Objective: find the biaxial strain in the (11-20) plane at which the maximum zone-centre phonon frequency without LO shift of Cu (hcp) reaches 238.1 cm⁻¹ within 2.0 cm⁻¹. Each run is a PBEsol calculation in Quantum ESPRESSO 7.5. Runs are available only at the following settings: 0, +1, +2 and +3 %.

Run 1, at 0 %: 264.2 cm⁻¹. First run: boundary setting, value too high. Consequently only one direction is open. The next run, with +1 %, returns 252.0 cm⁻¹. A straight line through the two most recent results crosses the target at approximately +2.1 %. Calculated at +2 %: 239.4 cm⁻¹. The result agrees with the target of 238.1 cm⁻¹ within the tolerance. The search is complete after three runs.

The following table lists the runs above in the order in which they were made.

```
strain (%)  max. phonon at Γ, no LO shift (cm⁻¹)
0                                          264.2
1                                          252.0
2                                          239.4
```